Find the strain along [100] under uniaxial stress at which Al2CoNi (P2_1) has a mean nearest-neighbour distance of 2.3733 Å, within 0.0006 Å. The runs use r2SCAN in VASP. Only the settings -3, -2, -1 and 0 % can be used for runs.

The first run, at 0 %, gives 2.3753 Å.

So far the result is too high, and stretching a crystal usually moves its atoms apart. This points to -1 %, which gives 2.3722 Å.

Neither -1 % nor 0 % is within the tolerance, although 2.3733 Å lies between their results. Of the two, -1 % is closer, with 2.3722 Å. Straight-line interpolation puts the target at about -0.6 %.